## The strain along [11-20] under uniaxial stress at which FeNi (R-3m) attains a specified transverse strain

The transverse strain of FeNi (R-3m) is to be brought to 0.418 %, within 0.060 %, by adjusting the strain along [11-20] under uniaxial stress. All runs use PBEsol in VASP. The runs were restricted to -2, -1, +1 and +2 %, and no other settings can be evaluated.

The first run, at -2 %, gives 0.607 %.

At this stage the result is too high. It is known that a crystal that is stretched in one direction usually shrinks across it. The search therefore moves to -1 %, where the value is 0.314 %. The results for the adjacent settings -2 % and -1 % enclose the target of 0.418 %, yet both lie outside the tolerance. The search thus ends without a match. The better of the two is -1 %, at 0.314 %. Linear interpolation between the results indicates a crossing at about -1.4 %.